Aim of this series: the biaxial strain in its plane giving Ge2Sn2Se3S (single layer) a band gap of 0.921 eV within 0.008 eV, found from runs with rev-vdW-DF2 in CP2K 2026.2. The runs were limited to -0.5, 0, +0.5 and +1 %. No other settings were possible.

The first run, at +0.5 %, gave 0.973 eV.

Too high. With only one point the direction was not known, so a second run followed at -0.5 %, giving 0.866 eV.

Fitting a straight line to the last two runs gave about +0.01 %. The closest setting on hand, 0 %, was run next and gave 0.919 eV.

That met the target within the tolerance. The search was closed after three runs.

The runs were as follows, in the order they were done.

```
strain (%)  band gap (eV)
0.5                 0.973
-0.5                0.866
0                   0.919
```